Dependence of the volume per atom of Si4Ge3Sn (Pm) on share of Ge replaced by C

The share of Ge replaced by C at which Si4Ge3Sn (Pm) attains a volume per atom of 22.4 Å³, within 0.5 Å³, is sought through calculations with PBEsol in GPAW 26.7.0. Values exist only at 0, 33.3, 66.7 and 100 %, with no intermediate settings.

The search starts at 66.7 %, with 16.3 Å³. This is too low, and the direction is not yet known, so a second run is made at 100 %, giving 13.4 Å³.

That step moved away from the target, so the search turns to 33.3 %, with 19.3 Å³. Continuing in the same direction to 0 % gives 22.7 Å³. This meets the target within the tolerance and concludes the search.